## Biaxial strain in the (0001) plane as a control on the volume per atom of WTe2 (P6_3/mmc)

For WTe2 (P6_3/mmc), the question is which biaxial strain in the (0001) plane yields a volume per atom of 25.15 Å³ within 0.06 Å³. Calculations with rev-vdW-DF2, carried out in VASP, provide the answer. No settings other than -1.5, -0.75, 0, +0.75 and +1.5 % were considered in the runs.

Starting at −1.5 %, the result is 24.89 Å³. The current value is too low, and the physics offers a clear guide here: stretching a crystal usually gives it more volume. Following this, the search turns to −0.75 %, where the value is 25.17 Å³. This meets the target of 25.15 Å³ within the tolerance, which concludes the search after two runs. An interpolation between the runs places the exact value of 25.15 Å³ near −0.804 %.